The goal here is to find the pressure at which Sr2RuSnO6 (I4/m) has a density of 6.591 g/cm³, within 0.020 g/cm³. We answer this with PBEsol, using the unnamed code. You may choose only among 0, 2.5, 5 and 10 GPa, since no other settings can be run.

The search begins with a run at 0 GPa, which gives 6.461 g/cm³. To correct a value that is too low, we use the fact that pressure raises the density. This leads to 5 GPa, and the run gives 6.649 g/cm³. The last two runs define a straight line, which crosses the target at about 3.5 GPa. At 2.5 GPa, the nearest available setting, the result is 6.557 g/cm³. Neither 2.5 GPa nor 5 GPa gives a result within the tolerance, although 6.591 g/cm³ lies between their results and no setting exists between them. Of the two, 2.5 GPa is closer, with 6.557 g/cm³. If we draw a straight line between the two results, it meets the target at about 3.4 GPa.